Using HSEsol in VASP, we look for the biaxial strain in the (001) plane at which the band gap of TiSi2C3 (I-4m2) comes to 1.567 eV, with a tolerance of 0.008 eV. We first relax all structures with PBE and then carry out the calculations on them. We can only run the calculations at -2, -1, 0, +1 and +2 %.

The search starts at 0 %, where the result is 1.582 eV.
The value lies above the target. Since a single run does not tell us the direction, we try −1 % next and obtain 1.541 eV.
Settings −1 % and 0 % sit next to each other, and their results enclose 1.567 eV. Neither one is close enough, so the search ends without a match. The nearest result comes from 0 % (1.582 eV). Interpolating linearly between them gives about −0.4 %.